Setting the minimum direct gap of AlGaIn3P5 (Imm2) by adjusting the shear strain between [100] and [010]

Question: at which shear strain between [100] and [010] does the minimum direct gap of AlGaIn3P5 (Imm2) reach 1.971 eV, within 0.006 eV? Calculations with LAK in VASP 6.6.1 answer it. The structures were relaxed beforehand with r2SCAN, a different method. The only available settings are 0, +1.8, +3.6 and +5.4 %.

The first run, at 0 %, gives 2.058 eV. Because the first run already sits at the end of the available range and its result is too high, the search continues on the one remaining side with +1.8 %, which yields 2.019 eV. Drawing a straight line through the last two results puts the target near +4.0 %. The closest available setting is +3.6 %, which gives 1.975 eV. With this result inside the tolerance, the search is complete.